The question here is which shear strain between [0001] and [1-100] gives In5As4N (R3m) a mean nearest-neighbour distance of 2.5196 Å, within 0.0005 Å. I calculated it with PBE in the unnamed plane-wave code. The only settings available for runs are 0, +2.25, +4.5 and +6.75 %.

First run: +2.25 %, result 2.5231 Å.

The value is above the target. To see which direction lowers it, I ran 0 % next and got 2.5263 Å.

A straight line through the last two runs reaches the target at about +4.7 %. The nearest setting available is +4.5 %, which gives 2.5196 Å.

The target of 2.5196 Å is met within the tolerance, and the search stops.

I have put every run from the steps above into the following table, in the order they were made.

\begin{tabular}{lr}
\hline
strain (\%) & mean nearest-neighbour distance (Å) \\
\hline
2.25 & 2.5231 \\
0 & 2.5263 \\
4.5 & 2.5196 \\
\hline
\end{tabular}